Setting biaxial strain in the (100) plane so that Ti2NbAl5 (Pmm2) has the wanted density

Which biaxial strain in the (100) plane gives Ti2NbAl5 (Pmm2) a density of 4.18 g/cm³, within 0.01 g/cm³? Each run is a PBE calculation in VASP. Only the settings -3, -2, -1 and 0 % are open for runs.

At 0 % the calculation gives 4.16 g/cm³.

The last result is too low, and stretching a crystal usually lowers its density. The next run therefore uses -2 % and gives 4.26 g/cm³.

The results at -2 % and 0 % lie on either side of the target. -1 % lies between them and gives 4.21 g/cm³.

The search ends without a match. -1 % and 0 % are neighbours among the available settings, and their results bracket 4.18 g/cm³ without either falling within the tolerance. Closest is 0 %, with 4.16 g/cm³. Linear interpolation puts the target at about -0.4 %.